Calculations with r2SCAN (unnamed code) were used to establish which pressure brings the lattice parameter c of SnP3 (R-3m) to 10.46 Å, with a tolerance of 0.05 Å. Only the settings 0, 2, 4 and 8 GPa were accessible in the calculations.

The first run, at 0 GPa, gives 10.76 Å. Given that pressure usually shortens the lattice parameters, and that the value so far is too high, the next setting is 2 GPa. It gives 10.44 Å. That is close enough to 10.46 Å, and the search concludes after two runs.